Among 12 crystals that contain lead, one with a Debye temperature of 528.9 K is sought, within 10.0 K. The Debye temperature comes from SCAN runs in VASP 6.6.1, one candidate after the other.

Known values of the mean nearest-neighbour distance, from earlier calculations:

```
candidate          structure  mean nearest-neighbour distance (Å)
PbTiO3      cubic perovskite                                 2.13
SnPb3Te3Se            P4/mmm                                 3.14
PbSe               rock salt                                 3.07
PbTe               rock salt                                 3.25
ZrAl2PbO6             P4/mmm                                 1.98
Ba2TiPbO6              Fm-3m                                 2.19
CsPbCl3     cubic perovskite                                 3.05
PbZrO3      cubic perovskite                                 2.25
La3PbC                 Pm-3m                                 2.83
Pb2SeS                P4/mmm                                 3.03
Y3PbC                  Pm-3m                                 2.65
Ba2ZrPbO6             P4/mmm                                 2.28
```

In earlier results for crystals that contain lead, mean nearest-neighbour distance and Debye temperature mostly move in opposite directions. A candidate with a larger mean nearest-neighbour distance is therefore expected to have a lower Debye temperature. First: Ba2TiPbO6. Result: 486.2 K. The result falls short of the target, so a crystal with a smaller mean nearest-neighbour distance follows. PbTiO3, with 2.13 Å, gives 530.0 K. The result lies within the tolerance, so this is the crystal being sought.